For MgZnCl4 (C2/m), the biaxial strain in the (100) plane required for a band gap of 5.181 eV within 0.010 eV is located by successive r2SCAN+D4 runs in the unnamed plane-wave code. The calculations used structures relaxed at the PBE+D3(BJ) level. Calculations are available only at the following settings: -1.6, -0.8, 0, +0.8 and +1.6 %.

The first run, at 0 %, gives 5.091 eV. Since the value is too low and its dependence on the setting is unknown, a second point at +0.8 % is calculated: 5.041 eV. A straight line through the last two runs reaches the target at about -1.44 %. The nearest available setting, -1.6 %, gives 5.179 eV. This agrees with the target within the tolerance. The search ends after three runs.